Our target is a band gap of 0.85 eV, with a tolerance of 0.06 eV, somewhere among 12 crystals that contain gallium. We calculate the candidates one by one with PBE in CP2K 2026.2. For each candidate, the formation energy is already available from earlier calculations. The values are as follows.

<table>
<tr><th>candidate</th><th>structure</th><th>formation energy (eV/atom)</th></tr>
<tr><td>Al3GaO6</td><td>Pm</td><td>-2.5920</td></tr>
<tr><td>ScAlGaInSe6</td><td>R3</td><td>-0.8283</td></tr>
<tr><td>GaInBi2O6</td><td>R3</td><td>-1.2011</td></tr>
<tr><td>ScGaGeTe4</td><td>I-4m2</td><td>-0.5129</td></tr>
<tr><td>Ga5As2P2N</td><td>R3m</td><td>-0.2385</td></tr>
<tr><td>AlGa2In2P5</td><td>R3m</td><td>-0.3772</td></tr>
<tr><td>Al3GaIn2Sb6</td><td>C2</td><td>-0.1643</td></tr>
<tr><td>AlGaIn2Se6</td><td>R3</td><td>-0.5189</td></tr>
<tr><td>GaBiTeO2</td><td>I4mm</td><td>-0.8087</td></tr>
<tr><td>AlGa2Sb2N</td><td>I-4m2</td><td>0.1575</td></tr>
<tr><td>GaAlP2</td><td>F-43m</td><td>-0.5715</td></tr>
<tr><td>Ga5InN6</td><td>Pm</td><td>-0.3581</td></tr>
</table>

To choose the next candidate, the workflow relies on earlier results for crystals that contain gallium: in these, a higher formation energy mostly comes with a smaller band gap.

1. Our first calculation, for Al3GaIn2Sb6, gives a band gap of 0.31 eV.
2. Since the value is too low, we pick GaAlP2, whose formation energy is lower at -0.5715 eV/atom. The calculation gives 1.59 eV.
3. A straight line through the last two results puts the target at a formation energy of about -0.3361 eV/atom. Of the candidates left, Ga5InN6 comes nearest (-0.3581 eV/atom), and it gives 0.89 eV.

That settles it after three runs: this crystal is the one we were looking for.